# Mean nearest-neighbour distance of TiB (Pnma) as a function of biaxial strain in the (001) plane

We want the biaxial strain in the (001) plane at which TiB (Pnma) has a mean nearest-neighbour distance of 2.041 Å, with a tolerance of 0.002 Å. Each run is a PET-OMAD-S calculation in UPET 0.3.1. The available settings are -1.6, -0.8, 0, +0.8 and +1.6 %. Values between them cannot be run.

The first run, at 0 %, gives 2.069 Å. At this point the result is too high. It is known that stretching a crystal usually moves its atoms apart. Applying this, the next setting is −0.8 %, and the run gives 2.056 Å.

A linear estimate from the last two runs puts the target near −1.72 %. We use the closest available setting, −1.6 %. It gives 2.042 Å. This result is within the tolerance, and the search ends after three runs.